Using r2SCAN in VASP 6.6.1, we look for the strain along [110] under uniaxial stress at which ScInN2 (P4/mmm) reaches a band gap of 0.983 eV, allowing 0.004 eV either way. Runs can only be done at the following settings: -1, -0.5, 0, +0.5 and +1 %.

Our first run is at +1 %, with a result of 0.927 eV. With the first run at one end of the range and its value too low, the remaining choices all lie on one side. Running +0.5 % gives 0.969 eV. The step helped but did not get us there, so we push on to -0.5 %, which gives 0.996 eV. The last two runs, joined by a straight line, point to about -0.02 %. So we take 0 %, the closest available setting, which gives 0.984 eV. The target of 0.983 eV is met within the tolerance, and the search ends here.